At which strain along [110] under uniaxial stress does the maximum atomic spin moment of KVCuN2 (P-4m2) come to 0.69 μB, within 0.01 μB? We settle this by calculations with PBEsol in VASP 6.6.1. Calculations are available only at the following settings: -2, -1, 0, +1 and +2 %.

We begin at 0 % and obtain 0.81 μB. This is too high, and from one run alone we cannot tell which way to go. A second run at -1 % gives 0.74 μB. A linear estimate from the last two points puts the target near -1.7 %, so we run at -2 %, the closest setting, and obtain 0.68 μB. With that, the target is met within the tolerance, and the search ends.